## Nb3Co7Mo3 (R3m) and strain along [0001] under uniaxial stress: a step-by-step search for a wanted uniaxial stress

In this example we want to find the strain along [0001] under uniaxial stress at which the uniaxial stress of Nb3Co7Mo3 (R3m) comes to 8.0 GPa, within 0.8 GPa. We answer this with calculations using r2SCAN in the unnamed code. Only -2, -1, +1 and +2 % are available as settings for the runs, and any answer must be chosen from among them.

The first run is made at -2 % and gives a value of -8.8 GPa. With a value that is too low, we can use what physics tells us to pick the next setting. In this case more stretching needs more tensile stress, which points toward +1 %, and that setting gives 4.0 GPa. The last two runs define a straight line that crosses the target at around +1.9 %. At +2 %, the closest setting to that, the result is 7.7 GPa. This is close enough to 8.0 GPa to count as a match, so no further runs are needed. In total we made three runs.

Before moving on, let us collect the runs we have just described in one table, keeping the order in which they were done.

| strain (%) | uniaxial stress (GPa) |
|---|---|
| -2 | -8.8 |
| 1 | 4.0 |
| 2 | 7.7 |